At which strain along [0001] under uniaxial stress does the lattice thermal conductivity at 300 K of LiAlO2 (R-3m) come to 24.77 W/(m K), within 0.30 W/(m K)? Calculations with PBEsol in Quantum ESPRESSO 7.5 are used to answer this. Runs can be performed at -4.5, -3, -1.5 and 0 %, and at no other setting.

At -3 %, the first run yields 26.83 W/(m K). This is above the target, and a single run does not show which way to go, so a second run is made at -4.5 %. It gives 28.95 W/(m K).

Linear estimation from the last two runs places the target near -1.5 %. The closest available setting, -1.5 %, gives 24.77 W/(m K). The deviation from the target is within the tolerance. The search therefore ends.